# Screening crystals of three elements for a given elastic constant C11

Among 8 crystals of three elements, which has an elastic constant C11 of 47 GPa, within 9 GPa? To find out, we calculated the elastic constant C11 of one candidate at a time with PBE in the unnamed plane-wave code. Earlier calculations give the volume per atom of every candidate. These values are collected in the table below.

```
candidate  structure  volume per atom (Å³)
CaLiY6         P-6m2                32.301
Al5GaSb6        P31m                30.104
TiSiC2          P3m1                11.831
LiNi3C         Pm-3m                10.585
CuScO2      P6_3/mmc                13.021
Cd2PbP2        P-4m2                23.841
ZrZnF6         Fm-3m                16.925
LiZnPt2       P4/mmm                13.720
```

The choice is guided by earlier results for crystals of three elements: those with a larger volume per atom mostly have a lower elastic constant C11. We started with TiSiC2, which gives 329 GPa. Since the result is too high, we moved to a larger volume per atom and calculated CaLiY6 (32.301 Å³), obtaining 53 GPa. This crystal satisfies the target of 47 GPa, which ends the search.